# Screening of crystals of space group Imm2 for a target estimated Vickers hardness

Which of 13 crystals of space group Imm2 has an estimated Vickers hardness of 3.3 GPa within 0.3 GPa? To answer this, candidates were calculated one after another using PBEsol as implemented in the unnamed plane-wave code.

Earlier calculations provide the bulk modulus for every candidate. These values are collected in the following table.

| candidate | bulk modulus (GPa) |
|---|---|
| Ga5SbAs2P2 | 70.3 |
| In5AsP4 | 64.4 |
| Al5Sb2As3 | 63.3 |
| In3AsP2 | 63.0 |
| GaIn2P3 | 71.9 |
| Si5Ge7Sn2 | 70.1 |
| Ga2In3N5 | 153.2 |
| Al3AsP2 | 81.8 |
| Ga3AsP2 | 79.5 |
| Ga5As2P3 | 78.3 |
| In5Sb3As2 | 47.0 |
| In5SbAs4 | 52.4 |
| Ge3Sn3N8 | 195.6 |

Among crystals of space group Imm2, a higher bulk modulus has in earlier results mostly gone with a higher estimated Vickers hardness. The selection of candidates was guided accordingly.

The first candidate is In3AsP2, for which the estimated Vickers hardness comes out at 4.6 GPa. Being above the target, this result points to a lower bulk modulus. In5Sb3As2, with 47.0 GPa, was therefore calculated next and gives 3.4 GPa. The search thus ends with this crystal, whose value agrees with the target of 3.3 GPa within the tolerance.